Target: an in-plane stress of 3.29 GPa for SiC (P3m1), within 0.80 GPa. The biaxial strain in the (0001) plane is varied in EDIP runs with LAMMPS. Runs are possible only at -1.5, -0.75, +0.75 and +1.5 %.

A first run at -0.75 % yields -3.91 GPa. The value so far is too low. Since more stretching needs more tensile stress, the next run uses +0.75 %, which gives 3.74 GPa. With this result inside the tolerance, the search is complete. An interpolation between runs gives about +0.662 % for exactly 3.29 GPa.